### Searching crystals of three elements for a crystal with a target effective electron mass

Among 11 crystals of three elements, I searched for one whose effective electron mass is 0.09 mₑ to within 0.01 mₑ. Each candidate was calculated separately with PBEsol+D3(BJ) in SIESTA.

I start from the band gap of the candidates, which earlier calculations have already determined. The values are listed below.

| candidate | structure | band gap (eV) |
|---|---|---|
| LiInO2 | I4_1/amd | 1.98 |
| SrSnO3 | Imma | 1.72 |
| Zn7Se3S4 | R3m | 1.68 |
| Al3Sb2As | I-4m2 | 0.99 |
| In2SeS | P-3m1 | 0.58 |
| KMgSb | P4/nmm | 1.38 |
| Zn4Te3Se | P-43m | 1.25 |
| ZnCdCl4 | C2/m | 3.82 |
| CdH2O2 | P-3m1 | 1.52 |
| KLaTe2 | R-3m | 1.33 |
| Mg2SeS | R-3m | 2.00 |

I guide the choice by a trend seen in earlier results for crystals of three elements: those with a larger band gap mostly have a larger effective electron mass.

My first calculation was for Al3Sb2As. It gave 0.16 mₑ. To bring the value down, I picked In2SeS, with a smaller band gap (0.58 eV), and got 0.09 mₑ. That matches the target of 0.09 mₑ within the tolerance, so this is the crystal I was after.